We seek, among 12 crystals that contain oxygen, a crystal whose effective hole mass equals 1.19 mₑ to within 0.09 mₑ, calculating the effective hole mass of each candidate in turn with Quantum ESPRESSO using PBEsol. Earlier calculations provide the minimum direct gap for every candidate, as summarised below.

| candidate | structure | minimum direct gap (eV) |
|---|---|---|
| Ag2SO4 | Fddd | 1.379 |
| MgZnCd2O4 | Amm2 | 0.352 |
| AlGa2InO6 | P-3m1 | 2.254 |
| K2Al2Sb2O7 | P-3m1 | 3.563 |
| LiCu3O2 | R-3m | 1.294 |
| Sr3Ti2SnO9 | Cmmm | 2.590 |
| BaAl2SnO6 | R32 | 0.334 |
| SrZrAl2O6 | I-42m | 2.847 |
| BaCaTi2O6 | P4mm | 2.329 |
| Ta2O5 | Cmmm | 2.789 |
| AlPb2SbO6 | P4/mmm | 0.991 |
| Ca2HfPtO6 | C2/m | 1.569 |

Earlier results for crystals that contain oxygen show that those with a larger minimum direct gap mostly have a larger effective hole mass, and this trend guided the choice of candidates.

BaAl2SnO6 is taken as the first candidate and yields 1.07 mₑ. Because the last value is too low, MgZnCd2O4 is chosen next for its larger minimum direct gap of 0.352 eV, yielding 0.25 mₑ. Against expectation, MgZnCd2O4 takes the search further from the target, showing that the minimum direct gap does not account for everything. Since the target is undershot, the next candidate is Ca2HfPtO6, whose minimum direct gap is larger at 1.569 eV, and it returns 2.71 mₑ. The linear estimate points to a minimum direct gap of about 0.817 eV, and among the crystals still available AlPb2SbO6, at 0.991 eV, lies closest. It gives 0.50 mₑ. Drawing a straight line through the two most recent results places the target at a minimum direct gap of roughly 1.171 eV, which leads to LiCu3O2 (1.294 eV) and a result of 0.46 mₑ. The result for LiCu3O2 has moved away from the target, contrary to the rule of thumb, so the minimum direct gap is evidently not all that matters. As the result falls short of the target, the search turns to a crystal with a larger minimum direct gap, namely Ag2SO4 (1.379 eV), and obtains 1.17 mₑ. As this result meets the target within the tolerance, this crystal is the one being looked for, and the search was complete after six runs.